## Locating the share of Ga replaced by Al at which Ga4GeSb2Te (I-42m) reaches the wanted Debye temperature

At which share of Ga replaced by Al does the Debye temperature of Ga4GeSb2Te (I-42m) come to 279.56 K, within 2.00 K? We answer this with PBEsol runs in the unnamed code. The only settings we can calculate are 0, 25, 50, 75 and 100 %.

The run at 0 % gives 257.99 K. The value from the first run, at an end of the range, is too low. The search therefore continues on the remaining side with 25 %, and the result is 264.95 K. The linear estimate from the last two runs points to 77 %. We run at 75 %, the closest setting we have, and get 279.50 K. The value is close enough to 279.56 K, so the search closes after three runs.

The following table collects the runs above in chronological order.

| share replaced (%) | elastic Debye temperature (K) |
|---|---|
| 0 | 257.99 |
| 25 | 264.95 |
| 75 | 279.50 |